Among 12 crystals of the NiAs type, we look for one whose elastic constant C44 is 66.1 GPa, to within 4.0 GPa. Each candidate is calculated in turn with r2SCAN, using the unnamed code.

Previous calculations provide the formation energy for all candidates. They are shown in the table that follows.

| candidate | formation energy (eV/atom) |
|---|---|
| RhPb | -0.1499 |
| NiSb | -0.2520 |
| NbC | -0.5875 |
| ZrTe | -0.9635 |
| ScTe | -1.3618 |
| SiSn | 0.4903 |
| InSn | 0.1109 |
| PdSb | -0.4333 |
| NiS | -0.3691 |
| AuPb | -0.1157 |
| SiPb | 0.6102 |
| ZrSe | -1.4552 |

For crystals of the NiAs type, previous results indicate that the formation energy and the elastic constant C44 tend to move in opposite directions, those with a higher formation energy mostly having a lower elastic constant C44. We use this to pick candidates. Starting with NiS, we find an elastic constant C44 of 5.5 GPa. The value falls short, so we pick ScTe, whose formation energy is lower at -1.3618 eV/atom. It yields 63.1 GPa. Since the result is within the tolerance, the search has found its crystal.